## Finding a crystal with a chosen band gap among crystals of space group I-42d that contain tellurium

Search over 9 crystals of space group I-42d that contain tellurium for a band gap of 1.09 eV, within 0.09 eV. One HSE06 calculation per candidate, run in the unnamed code.

The table lists the mean atomic mass, known beforehand, for each candidate.

| candidate | mean atomic mass (u) |
|---|---|
| GaCuTe2 | 97 |
| AlCuTe2 | 86 |
| NaAlTe2 | 76 |
| Lu2GeTe | 138 |
| InCuTe2 | 108 |
| YCuTe2 | 102 |
| LiAlTe2 | 72 |
| In2GeTe | 107 |
| Ga2GeTe | 85 |

In earlier results for crystals of space group I-42d that contain tellurium, mean atomic mass and band gap mostly move in opposite directions: a higher mean atomic mass goes with a smaller band gap. The next candidate is chosen on that basis. First candidate: YCuTe2, band gap 2.08 eV. The result is too high. Moving to a higher mean atomic mass, InCuTe2 at 108 u gives 1.03 eV. This crystal meets the target within the tolerance. The search stops here.